The question here is at which strain along [1-100] under uniaxial stress the transverse strain of BN (P6_3/mmc) reaches 0.27 %, within 0.03 %. We answer it with optB88-vdW calculations in VASP. The available settings are limited to -3, -1.5, +1.5 and +3 %.

At +1.5 %, the first calculation yields −0.12 %.

Our current value is too low, and a crystal that is stretched in one direction usually shrinks across it. The search therefore moves to −3 %, which gives 0.28 %. That is within the tolerance, so the search ends here.